**Selecting from crystals of space group Pm-3m by transverse speed of sound**

Which of 12 crystals of space group Pm-3m has a transverse speed of sound of 5.930 km/s within 0.200 km/s? Transverse speed of sound is calculated one candidate at a time with PBEsol in the unnamed plane-wave code.

From previous calculations, the candidates have the following mean nearest-neighbour distances:

| candidate | mean nearest-neighbour distance (Å) |
|---|---|
| Lu3MgO | 2.5155 |
| Cs3KF4 | 2.9213 |
| Ti3AlC | 2.2418 |
| Zn3CdO4 | 2.2008 |
| Ti3NbN4 | 2.1282 |
| Sc3ZnO | 2.3344 |
| CaPb3F8 | 2.4382 |
| Ti4O | 2.2242 |
| Cd8Cu3Pt | 2.6782 |
| Cd8CuPt3 | 2.6972 |
| CaB6 | 1.8599 |
| Ta3AlC | 2.3015 |

Previous results for crystals of space group Pm-3m mostly pair a larger mean nearest-neighbour distance with a lower transverse speed of sound, and candidates are chosen accordingly.

Ta3AlC first. Its transverse speed of sound comes out as 1.164 km/s.

Since the target is undershot, the next candidate is Ti3NbN4, whose mean nearest-neighbour distance is smaller at 2.1282 Å, and it returns 5.702 km/s.

Below the target, so a smaller mean nearest-neighbour distance is tried next. CaB6, at 1.8599 Å, gives 5.820 km/s.

This crystal is the one looked for, and the search ends here.